Among 10 crystals that contain germanium, I'm looking for one whose formation energy comes to -1.72 eV/atom, within 0.06 eV/atom. Method: HSE06 in VASP, one candidate per run.

Here is the known mean atomic mass for every candidate:

| candidate | structure | mean atomic mass (u) |
|---|---|---|
| Cd4SiGe3As4P4 | P1 | 70 |
| BeCu2GeTe4 | I-4 | 90 |
| MgGeS3 | R-3 | 39 |
| CuAgHgGeS4 | I-4 | 72 |
| CaCu2GeSe2S2 | C2 | 58 |
| ZnCu2GeS4 | Aem2 | 49 |
| MgGeP2 | I-42d | 40 |
| Ag2HgGeSe2S2 | Fmm2 | 89 |
| GeSiO3 | cubic perovskite | 30 |
| GeO2 | P3_221 | 35 |

Past results on crystals that contain germanium point one way. A higher mean atomic mass usually comes with a higher formation energy, and that helps decide what to try.

1. Starting with ZnCu2GeS4, the calculated formation energy is -0.57 eV/atom.
2. The result is above the target, so the next candidate should have a lower mean atomic mass. GeSiO3 has 30 u and comes out at -1.73 eV/atom.

This crystal fits the target of -1.72 eV/atom. The search ends here.